The aim here is to find the share of Zr replaced by W for which ZrO2 (P2_1/c) has a formation energy of -3.5155 eV/atom, to within 0.0900 eV/atom. Calculations were carried out with VASP at the PBE level. Runs are available at 0, 25, 50, 75 and 100 % and at no other settings.

The initial setting of 50 % results in -2.4759 eV/atom.

The value is too high. A further run at 0 % was needed to determine the direction of the trend, and gives -3.4592 eV/atom. As this falls within the tolerance, the search stops, having taken two runs in total.